# The Young's modulus across crystals of three elements: finding a match to a target

Using rev-vdW-DF2 in Quantum ESPRESSO 7.5, we calculate the Young's modulus of 17 crystals of three elements one at a time until one comes to 58.21 GPa, within 3.00 GPa. We already have the volume per atom for each candidate from previous calculations:

| candidate | structure | volume per atom (Å³) |
|---|---|---|
| CdH2O2 | P-3m1 | 10.108 |
| KZnF3 | cubic perovskite | 13.570 |
| LaTeCl | P6_3mc | 33.384 |
| GaInS2 | Cm | 22.150 |
| GeBiTe3 | P-31m | 33.995 |
| Ga2TeSe | R3m | 27.778 |
| TaWTe4 | P-6m2 | 26.586 |
| MgH2O2 | P-3m1 | 8.125 |
| BaSnO2 | P4mm | 18.261 |
| KCdF3 | cubic perovskite | 17.279 |
| InGeTe3 | P-31m | 31.899 |
| MoSeS | P3m1 | 18.959 |
| AlBN2 | Cm | 9.096 |
| Cd3H4O5 | P-3m1 | 10.871 |
| P2Te2Se | R-3m | 24.393 |
| In2TeSe | R3m | 32.991 |
| MgPbO2 | P4mm | 17.773 |

In earlier results for crystals of three elements, candidates with a larger volume per atom have mostly had a lower Young's modulus, which points the search in a useful direction. Our first choice is In2TeSe. Its Young's modulus is 32.16 GPa. To bring the value up, we pick Ga2TeSe, whose volume per atom of 27.778 Å³ is smaller. This yields 40.24 GPa. The linear estimate from the last two results places the target near a volume per atom of 16.184 Å³. The closest remaining candidate is KCdF3, at 17.279 Å³, which yields 58.45 GPa. So this crystal is the answer, matching 58.21 GPa closely enough.